The biaxial strain in the (100) plane that gives Ti2TaAl11Ni2 (P4mm) a chosen density

For Ti2TaAl11Ni2 (P4mm), the density depends on biaxial strain in the (100) plane. The aim is a value of 4.41 g/cm³, within 0.01 g/cm³. The calculations are done with EAM in LAMMPS. The settings at which a calculation may be performed are restricted to 0, +1, +2 and +3 %.

The first run is at 0 %. It gives 4.47 g/cm³. So far the result was too high. It is known that stretching a crystal usually lowers its density. That pointed to +1 % as the next setting. The run gave 4.44 g/cm³. Draw a straight line through the last two results. It meets the target near +2.0 %. The closest setting is +2 %, which gives 4.41 g/cm³. This result is within the tolerance. In total the search used three runs.